### Dependence of the mean nearest-neighbour distance of Ta3CN2 (Amm2) on biaxial strain in the (001) plane

The search determines the biaxial strain in the (001) plane at which the mean nearest-neighbour distance of Ta3CN2 (Amm2) reaches 2.092 Å to within 0.001 Å, using PBE calculations in VASP 6.6.1. The computed data cover only the settings -1.5, -1, -0.5 and 0 %.

The search starts at 0 %, with 2.103 Å. It is known that stretching a crystal usually moves its atoms apart. As the value obtained so far is too high, -0.5 % is chosen next and yields 2.100 Å. By a straight line through the two latest runs, the target lies at about -1.83 %, so -1.5 % is next, giving 2.092 Å. The target of 2.092 Å is thus met within the tolerance.